We want to find the biaxial strain in the (0001) plane at which GaInP2 (P3m1) has a band gap of 1.571 eV, within 0.010 eV. The runs are done with HSE06 in VASP 6.6.1. Before the calculations, all structures were relaxed with a different method, r2SCAN. Keep in mind that calculations are available only at -1.5, -0.75, 0, +0.75 and +1.5 %, so the answer has to be one of these settings.

A first run at 0 % gives 1.460 eV. Since the result lies below the target and a single run shows no trend, we add a run at -0.75 %. It gives 1.524 eV. A straight line through the last two runs reaches the target at about -1.30 %. The nearest available setting is -1.5 %, which gives 1.576 eV. This meets the target of 1.571 eV within the tolerance, so no further runs are needed.

The following table gathers every run from the steps above, in the order they were made.

```
strain (%)  band gap (eV)
0                   1.460
-0.75               1.524
-1.5                1.576
```